Which of 13 crystals that contain rhodium has a transverse speed of sound of 2.47 km/s, within 0.04 km/s? The transverse speed of sound is calculated for one candidate at a time with SevenNet-0 in SevenNet 0.13.0. Known values of the mean atomic mass for the candidates are as follows.

```
candidate,mean atomic mass (u)
CoRh (P-3m1),80.9
TaCo3Rh3W (P-4m2),106.3
NiCu2Rh2 (Immm),78.3
Co3Rh (Cmc2_1),69.9
HfRhSi (P-62m),103.2
Rh2SiGe (Pmc2_1),76.6
Al5Ni3CuRh (P4mm),47.7
CoNiRh (P3m1),73.5
Al3CoNiRh (P3m1),50.2
AlRhRu (Pmmm),77.0
AlAgRhRu (F-43m),84.7
Nb6CoRh (Pm-3),89.9
LiLuRhSb (F-43m),101.6
```

A guide for the search comes from earlier results for crystals that contain rhodium. Within this group, a higher mean atomic mass mostly goes with a lower transverse speed of sound. The first candidate is LiLuRhSb, with a transverse speed of sound of 1.49 km/s. Because the last result falls short of the target, Al3CoNiRh is taken next for its lower mean atomic mass of 50.2 u. Its result is 2.47 km/s. This crystal is the one that was looked for, so the search ends here.